At which share of Ga replaced by Al does the lattice parameter b of Ga4BiSb3 (Pmm2) reach 8.7955 Å, within 0.0020 Å? To answer this, calculations with PET-MAD-S 1.6 in UPET are run at several settings. The calculations, however, can only be carried out at 0, 25, 50, 75 and 100 %, and at no other settings.

The search opens with a run at 25 %, and the result is 8.7836 Å.

Because the value falls short of the target and one point alone does not reveal the trend, we add a run at 75 %, which yields 8.8051 Å.

The linear estimate based on the two most recent runs is about 53 %. Since 50 % is the nearest setting available, we calculate there and find 8.7943 Å.

This lies within the tolerance of the target, so the search ends here.